Which of the crystals of space group P-3m1 has the wanted formation energy

Target: a formation energy of −1.38 eV/atom, within 0.10 eV/atom. Candidates: 16 crystals of space group P-3m1. Each is calculated in turn with r2SCAN in the unnamed code.

The table lists the mean nearest-neighbour distance of each candidate, taken from earlier calculations.

```
candidate   mean nearest-neighbour distance (Å)
NiPdSn2                                    2.63
LuScAl2O6                                  1.92
HfPdTe4                                    2.79
Co2NiSi6                                   2.28
Sc2O3                                      2.10
TiMo3N4                                    2.15
Pd3Si2                                     2.48
SrSi2Sn2                                   2.80
Ca3LaSn2                                   3.28
Ba3ZrPb2O9                                 2.29
Ga2Ag9Sn                                   2.87
SnSiO4                                     1.73
Zr2TiN3                                    2.22
YAl2N3                                     2.14
Mg2PbSe2S                                  2.77
Sr3MgNb2O9                                 2.13
```

For crystals of space group P-3m1, earlier results link a larger mean nearest-neighbour distance to a higher formation energy in most cases, which helps pick the next candidate.

For SnSiO4, the first candidate, the formation energy comes out as −1.99 eV/atom.

Too low. Next comes LuScAl2O6, with a larger mean nearest-neighbour distance of 1.92 Å. Result: −3.54 eV/atom.

The result of LuScAl2O6 is further from the target, not closer. So more than the mean nearest-neighbour distance is at work. The search goes on. Since the value is too low, NiPdSn2 is tried next for its larger mean nearest-neighbour distance of 2.63 Å. It gives −0.35 eV/atom.

The last two results, joined by a straight line, reach the target at a mean nearest-neighbour distance of about 2.40 Å. Of those left, Pd3Si2 (2.48 Å) is closest. It gives −0.46 eV/atom.

Since the value is too high, YAl2N3 is tried next for its smaller mean nearest-neighbour distance of 2.14 Å. It gives −1.35 eV/atom.

This is the crystal that was looked for, so the search ends.